Among 9 crystals of space group P3m1 that contain cobalt, we searched for one with a density of states near the Fermi level of 1.406 states/eV per atom to within 0.020 states/eV per atom. Each candidate was calculated in turn with PBEsol as implemented in VASP 6.6.1.

For each candidate, the volume per atom has been calculated previously. The values are collected below.

| candidate | volume per atom (Å³) |
|---|---|
| MnCr2Co | 10.689 |
| CoPt2W2Si4 | 15.610 |
| Co3Ni4Cu | 10.509 |
| AlCoAg | 13.834 |
| Co5Ni4Ag | 11.077 |
| Co2RhMo | 12.528 |
| TaCoNi3Ge | 11.959 |
| Co2Ni2GeSn | 12.271 |
| AlCoPt | 13.047 |

In earlier results for crystals of space group P3m1 that contain cobalt, crystals whose volume per atom is larger mostly have a lower density of states near the Fermi level. We rely on this trend when selecting candidates.

We started with TaCoNi3Ge, which gave 0.728 states/eV per atom. With the result below the target, we turned to MnCr2Co, whose volume per atom of 10.689 Å³ is smaller. It yielded 1.393 states/eV per atom. It is therefore the crystal that was looked for. The search required two runs.